To find which of 9 crystals that contain selenium has a minimum direct gap of 0.26 eV, within 0.03 eV, we run vdW-DF-cx calculations in VASP 6.6.1 on one candidate at a time. The crystal structures were relaxed beforehand with another method, r2SCAN. For guidance we use the mean atomic mass, which is known for all candidates:

```
candidate	mean atomic mass (u)
Cd4TeSe3 (Cm)	101.8
Mg2TeSe (I-42d)	63.8
In4TeSe2S (Cm)	97.1
Cd2SeS (P3m1)	84.0
YVSe4 (I4_1/amd)	76.0
AlCd2AgSe4 (I-42m)	84.4
Zn2TeSe (I-42d)	84.3
GaCd2AgSe4 (I-42m)	89.8
Cd2TeSe (I-42d)	107.8
```

We can use a trend from earlier results: in crystals that contain selenium, a higher mean atomic mass usually comes with a smaller minimum direct gap.

The calculation for Cd2SeS, the first candidate, gives 0.64 eV. This lies above the target. A crystal with a higher mean atomic mass comes next, namely In4TeSe2S (97.1 u), and the result is 0.55 eV. Since the value is too high, the next candidate has a higher mean atomic mass: Cd4TeSe3 with 101.8 u, giving 0.26 eV. So this is the crystal we wanted, found after three runs.